At which strain along [010] under uniaxial stress does Pd2SiGe (Pmn2_1) have a mean nearest-neighbour distance of 2.4643 Å? A deviation of up to 0.0009 Å is accepted. The search uses PET-OMAD-S calculations run in UPET 0.3.1. Calculations can be performed at 0, +1, +2 and +3 % and at no other setting.

The first setting is +3 %. It yields 2.4808 Å. The last result was too high. It follows from physics that stretching a crystal usually moves its atoms apart. The search accordingly proceeds to +2 %. The run gives 2.4743 Å. A straight line through the last two runs reaches the target at about +0.5 %. The nearest available setting is 0 %. It gives 2.4637 Å. The condition is fulfilled. No further runs are needed.

The following table gives every run described so far. The rows follow the order in which the runs were made.

```
strain (%)  mean nearest-neighbour distance (Å)
3                                        2.4808
2                                        2.4743
0                                        2.4637
```